At what biaxial strain in the (100) plane does the density of Si2GeSn3N8 (Pm) reach 5.19 g/cm³, within 0.01 g/cm³? Calculations with MACE-MPA-0 in MACE answer the question. Runs were possible at a fixed set of values, namely -1, 0, +1 and +2 %.

We start at 0 %. The result is 5.12 g/cm³. The result is too low. Basic physics says that stretching a crystal usually lowers its density. This makes -1 % the sensible next setting. It returns 5.19 g/cm³. That counts as a match for 5.19 g/cm³. The search stops after two runs.